At which share of Sn replaced by Pt does the density of SnS2 (CdI2 type) reach 6.263 g/cm³, within 0.200 g/cm³? Calculations with r2SCAN+D3(BJ) in the unnamed code answer this. The choice is limited to 0, 25, 50, 75 and 100 %, since runs are possible only there.

The first run, at 0 %, gives 4.397 g/cm³. Too low at the end of the range: the first run leaves only one side to search. Running 25 % next gives 5.115 g/cm³. The last two runs, joined by a straight line, point to about 65 %. At 75 %, the nearest available setting, the value is 6.720 g/cm³. By a straight line through the last two points the target lies at about 61 %. The run at 50 %, nearest to it, gives 5.877 g/cm³. Between 50 % and 75 % no further setting exists, although the target of 6.263 g/cm³ falls between their results. Neither is close enough. 50 % comes closest, at 5.877 g/cm³, and a straight line through both results reaches the target at roughly 61 %.

The complete set of runs, in chronological order, is given in the table.

| share replaced (%) | density (g/cm³) |
|---|---|
| 0 | 4.397 |
| 25 | 5.115 |
| 75 | 6.720 |
| 50 | 5.877 |